At what pressure does the minimum direct gap of PbSe (rock salt) come to 0.23 eV, within 0.01 eV? This is answered by calculations with PBE, carried out in Elk. Before these calculations, all structures were relaxed with a different method, PBEsol. The settings covered by the runs are 0, 0.5, 1 and 1.5 GPa. No other settings can be checked with this data.

The search starts at 0 GPa, where the result is 0.26 eV.

The first run used a setting at one end of the available range, and its value came out too high. Only settings on one side of it remain, so the next run uses 0.5 GPa. It gives 0.23 eV. Since this falls within the tolerance, the search is complete.